Search over pressure for a chosen mean nearest-neighbour distance of Au5Sn (R32)

For Au5Sn (R32), the pressure that gives a mean nearest-neighbour distance of 2.852 Å, within 0.004 Å, is sought with PBEsol calculations in the unnamed code. The search is limited to runs at 0, 5, 10, 15 and 20 GPa.

The first run, at 0 GPa, gives 2.896 Å.

So far the result is too high, and pressure usually brings the atoms closer together. The search therefore moves to 10 GPa: 2.851 Å.

That meets the target of 2.852 Å within tolerance. The search stops here, after two runs.

Between runs, interpolation places exactly 2.852 Å near 9.78 GPa.